We ask at which thickness of a film with (001) faces the electron affinity of NaBF4 (Cmcm) reaches 1.34 eV, within 0.01 eV, and answer with PBE calculations in CP2K. Before these calculations, we relax the crystal structures with r2SCAN. Runs are available at 3.4, 6.9, 10.3 and 13.7 Å and at no other setting.

We start at 3.4 Å and obtain 1.55 eV.

With the first run at an end setting already too high, the search continues in the one direction left open. It tries 10.3 Å and obtains 1.34 eV. This is within the tolerance, so the search ends.